Starting from 11 crystals that contain boron, candidates were calculated one by one with PET-OMat-S in UPET to find one with a Young's modulus of 275 GPa, within 10 GPa. The formation energy of each candidate was known from earlier calculations and is listed below.

| candidate | structure | formation energy (eV/atom) |
|---|---|---|
| B6As2PN3 | P31m | 0.02 |
| Mn4BC | Pbcm | -0.17 |
| FePd3B4 | Pm | -0.05 |
| VMoB2 | Amm2 | -0.69 |
| PdW2B2 | Immm | -0.18 |
| In2B3Sb3As2 | Cm | 0.23 |
| Al3BSbP3 | P3m1 | -0.13 |
| TiAlB4 | Pmmm | -0.51 |
| Fe2CoNiB2 | Pma2 | -0.26 |
| Al3GaB2P6 | P31m | -0.35 |
| GaInBAs3 | Imm2 | 0.03 |

Among crystals that contain boron, a higher formation energy mostly went with a lower Young's modulus in earlier results, and the search made use of this. The first candidate was In2B3Sb3As2, with a Young's modulus of 58 GPa. Since the value was too low, Mn4BC was calculated next, as its formation energy of -0.17 eV/atom was lower. The result was 276 GPa. This crystal met the target of 275 GPa and was therefore the one sought.